At which biaxial strain in the (001) plane does the volume per atom of ThAu (Cmcm) come to 25.6 Å³, within 0.1 Å³? Runs with PBEsol in VASP were made to find out. Only the settings -3, -1.5, 0, +1.5 and +3 % were available for the runs.

A first run at -1.5 % gave 24.8 Å³. The result up to this point was too low, and stretching a crystal usually gives it more volume. The search therefore went on with +1.5 %, which gave 25.4 Å³. A linear estimate from the last two runs put the target at about +2.5 %. The run was made at +3 %, the nearest available, and gave 25.6 Å³. This was within the tolerance, and the search ended after three runs.

The table below records every run in the order in which it was carried out.

| strain (%) | volume per atom (Å³) |
|---|---|
| -1.5 | 24.8 |
| 1.5 | 25.4 |
| 3 | 25.6 |